The question considered here is which biaxial strain in the (0001) plane gives Al3GaO6 (R3) a band gap of 3.951 eV, to within 0.040 eV. It is answered with PBE+D3 calculations carried out in CP2K. Relaxation of the crystal structures was carried out in advance with PBE. The set of settings at which calculations were possible is limited to -2.4, -1.2, 0, +1.2 and +2.4 %.

The search begins at 0 %, where the value obtained is 4.482 eV. The value lies above the target. To establish the direction in which to proceed, a second run is made at -1.2 %, with the result 4.684 eV. A straight line through the preceding two runs meets the target at approximately +3.2 %. Since +2.4 % is the nearest setting available, the calculation is made there, giving 3.962 eV. With 3.962 eV at +2.4 %, the target of 3.951 eV is reached within the tolerance after three runs in total.